At which pressure does the lattice parameter a of NaNbSb2O6 (P4mm) reach 3.831 Å, within 0.002 Å? Calculations with PBE+D3(BJ) in GPAW answer this. The data set covers 0, 1, 2 and 4 GPa and no other settings.

First run: at 0 GPa, 3.850 Å.

So far the result is too high. We know that pressure usually shortens the lattice parameters. This points to 1 GPa, which gives 3.841 Å.

By a straight line through the last two points, the target lies at about 2.1 GPa. Nearest setting: 2 GPa. Result: 3.832 Å.

This is within the tolerance. The search ends here.